Which of the crystals that contain cobalt has the wanted formation energy

Which of 10 crystals that contain cobalt has a formation energy of −0.55 eV/atom, within 0.03 eV/atom? The formation energy is calculated with PBEsol in GPAW, one candidate at a time.

The following table lists the known mean atomic mass of each candidate:

| candidate | mean atomic mass (u) |
|---|---|
| Co2AuSn (P4/mmm) | 108.4 |
| TiCo6AgC2 (P4/mmm) | 53.3 |
| NbAlCo2 (P4/mmm) | 59.4 |
| CoPtSi4 (P4/mmm) | 61.1 |
| VCo3 (I4/mmm) | 56.9 |
| CoCuSi2As2 (R3m) | 54.7 |
| CoAgW4 (R-3m) | 150.4 |
| ZrCo4Mo (F-43m) | 70.5 |
| MnAl5Co2Ni2 (P4/mmm) | 42.5 |
| NbCoCuAg (Pmmm) | 80.8 |

Among crystals that contain cobalt, a higher mean atomic mass usually goes with a higher formation energy. The search uses this as a guide.

The first candidate is NbAlCo2. Its formation energy comes out at −0.38 eV/atom. That is too high, so the next candidate should have a lower mean atomic mass. The choice is TiCo6AgC2, whose mean atomic mass is 53.3 u. It gives −0.07 eV/atom. The guide misleads here. The result for TiCo6AgC2 moved away from the target, showing that the mean atomic mass is not everything. We keep going. With the value too high, MnAl5Co2Ni2 follows, having a lower mean atomic mass of 42.5 u. It gives −0.55 eV/atom. That makes this crystal the answer. It took three runs to find it.